# Selecting from crystals that contain zirconium by band gap

Which of 13 crystals that contain zirconium has a band gap of 1.66 eV, within 0.20 eV? We calculate the band gap one candidate at a time with HSE06 in the unnamed code. The underlying crystal structures were obtained by relaxation with r2SCAN. For guidance, the mean atomic mass of each candidate is listed:

```
candidate           mean atomic mass (u)
Zr2PdSb3 (P-4m2)                   109.0
ZrHf3Al2C2 (P3m1)                   88.1
BaZrN2 (P4/nmm)                     64.1
Zr3HfO8 (I4/mmm)                    48.3
Zr4AlSiN2 (P-6m2)                   56.0
ZrTi3O8 (Pm)                        30.2
SrZrO3 (I4/mcm)                     45.4
Ba2ZrTiO6 (P4/mmm)                  51.0
Zr6AlSnC2 (Fm-3m)                   71.7
ZrO (P-62m)                         53.6
ZrS2 (Pca2_1)                       51.8
ZrSiO4 (I4_1/amd)                   30.6
ZrO2 (rutile)                       41.1
```

Earlier results show that crystals that contain zirconium with a higher mean atomic mass mostly have a smaller band gap. The selection follows this trend. The calculation begins with ZrO and yields 0.00 eV. Since the value lies below the target, we turn to ZrO2, whose mean atomic mass is lower at 41.1 u. It gives 5.21 eV. A linear estimate places the target near a mean atomic mass of 49.6 u. The closest remaining candidate, Zr3HfO8 at 48.3 u, yields 5.01 eV. The result exceeds the target. Next is ZrS2, with a higher mean atomic mass of 51.8 u, which yields 1.76 eV. This crystal fulfils the requirement, and the search is complete after four runs.